Among 9 crystals of three elements, a crystal with a band gap of 0.79 eV (tolerance 0.04 eV) is sought. Candidates are calculated one after the other with HSE06 using VASP 6.6.1. The crystal structures were relaxed beforehand with r2SCAN+D3(BJ). The candidates are listed below together with their known mean atomic mass.

| candidate | mean atomic mass (u) |
|---|---|
| CuTe2I (P2_1/c) | 111.4 |
| Hf2TiSe6 (P-3m1) | 97.6 |
| Al2TeSe (P-6m2) | 65.1 |
| Zn3In2S6 (P3m1) | 56.2 |
| CrGeTe3 (R-3) | 101.5 |
| MgZrO3 (P4mm) | 32.7 |
| Ga2TeSe (P-6m2) | 86.5 |
| In3SbTe6 (Pm) | 123.2 |
| Hf3TiS8 (P2/m) | 70.0 |

The choice is guided by earlier results for crystals of three elements, in which the band gap is mostly smaller where the mean atomic mass is higher.

A first calculation is made for Ga2TeSe, giving 0.87 eV. As the value lies above the target, CrGeTe3 is selected, having a higher mean atomic mass of 101.5 u. It gives 0.81 eV. This is the crystal that was sought, and the search ends after two runs.